This entry documents a search among 13 crystals of space group Pm for a longitudinal speed of sound of 4.14 km/s (tolerance 0.20 km/s), evaluating candidates individually with PBEsol in VASP 6.6.1. For reference, the mean nearest-neighbour distances of the candidates, taken from earlier calculations, are as follows.

| candidate | mean nearest-neighbour distance (Å) |
|---|---|
| Si2GeSnO8 | 1.83 |
| MgZn2CdSe4 | 2.48 |
| Al2In2SbAsP2 | 2.46 |
| Mg3Zn3W2N8 | 1.94 |
| MgZnCd2Se4 | 2.52 |
| GeSnS2 | 2.49 |
| MgZn2CdTe4 | 2.67 |
| ZrSiGeSnO8 | 1.90 |
| Al2Ga2PN3 | 1.97 |
| MgZn2CdS4 | 2.36 |
| MgHg3Se4 | 2.62 |
| Ca2BrCl3 | 2.74 |
| Ba3SrBr2N2 | 2.85 |

Earlier results for crystals of space group Pm show that those with a larger mean nearest-neighbour distance mostly have a lower longitudinal speed of sound. This guides the choice of the next candidate.

The first calculation, for Al2Ga2PN3, yields 7.81 km/s. To bring the result down, a crystal with a larger mean nearest-neighbour distance is chosen, namely MgHg3Se4 at 2.62 Å, and it yields 3.13 km/s. A straight line through the last two results puts the target at a mean nearest-neighbour distance of about 2.48 Å. Of the remaining candidates, MgZn2CdSe4 comes nearest (2.48 Å) and gives 4.12 km/s. As the result falls within the tolerance, this crystal is the one the search was for.